The task is to locate the pressure at which Cu2PbPN (P4/mmm) reaches a mean nearest-neighbour distance of 2.2087 Å, with a tolerance of 0.0020 Å. Calculations were done with WC in SIESTA. Only the following settings can be checked: 0, 2, 4 and 6 GPa.

Run 1 was made at 0 GPa and gave 2.2333 Å. The value so far is too high. Since pressure usually brings the atoms closer together, the next run moves to 2 GPa, which gives 2.2207 Å. A straight line through the last two runs reaches the target at about 3.9 GPa. The nearest available setting is 4 GPa, which gives 2.2092 Å. The result meets the target (2.2087 Å) within tolerance. Search complete.